# Tuning the density of VBO3 (R-3c) by biaxial strain in the (0001) plane

This memo records a search for the biaxial strain in the (0001) plane at which VBO3 (R-3c) reaches a density of 4.14 g/cm³, give or take 0.01 g/cm³. All runs use PBEsol in Quantum ESPRESSO 7.5. I can run the calculation at -2.4, -1.2, 0, +1.2 and +2.4 % and at no other setting.

Starting point: -1.2 %, with a result of 4.19 g/cm³. Status: the value is too high. From physics, stretching a crystal usually lowers its density. I therefore ran 0 % next, which returned 4.15 g/cm³. The result is within tolerance of the target, so no further runs are needed. Total: two runs.